This section finds the biaxial strain in the (0001) plane that gives Na2MgSn (P6_3/mmc) a maximum zone-centre phonon frequency without LO shift of 258 cm⁻¹, within 3 cm⁻¹. All runs used PET-OMat-S as implemented in UPET. Only -3, -1.5, 0, +1.5 and +3 % are available as settings for the runs.

We started at -1.5 %. This gives 242 cm⁻¹. The value falls short of the target. A second run at +1.5 % gives 214 cm⁻¹. A straight line through the last two runs points to about -3.2 %. The run at -3 %, the nearest setting, gives 258 cm⁻¹. This lies within the tolerance, which ends the search after three runs.